### Looking through crystals that contain zirconium for a crystal with a given volume per atom

The task is to find, among 12 crystals that contain zirconium, a crystal with a volume per atom of 17.422 Å³, within 0.500 Å³. Each candidate is calculated in turn with PBEsol in VASP. Below, each candidate is listed with its mean atomic mass, which we already know.

| candidate | structure | mean atomic mass (u) |
|---|---|---|
| Zr4ZnGeC2 | P-6m2 | 66 |
| ZrPb3 | I4/mmm | 178 |
| Zr2CuPt | P4/mmm | 110 |
| Zr2HfN3 | Cmmm | 67 |
| ZrTiC2 | Pmmn | 41 |
| BaSc2ZrO6 | P2_1/c | 41 |
| ZrHfIn2 | Pmc2_1 | 125 |
| ZrHfV2Si4 | Pmmm | 60 |
| ZrCoAs | half-Heusler | 75 |
| Zr2SnPb3O9 | Cm | 71 |
| ZrWN2O2 | Pc | 56 |
| ZrHf2V2O10 | R3m | 47 |

Among crystals that contain zirconium, a higher mean atomic mass has mostly gone with a larger volume per atom in earlier results, which helps us decide what to try.

1. The search begins with Zr4ZnGeC2, which gives 16.383 Å³.
2. That is too low, so the next candidate should have a higher mean atomic mass: ZrCoAs, with 75 u. It gives 16.003 Å³.
3. Against expectation, ZrCoAs ends up further from the target. The mean atomic mass is only part of the picture, and the search continues. Since the result is below the target, we pick a crystal with a higher mean atomic mass, namely Zr2CuPt (110 u). It gives 17.479 Å³.

That lies close enough to 17.422 Å³, so this is the crystal the search was meant to find.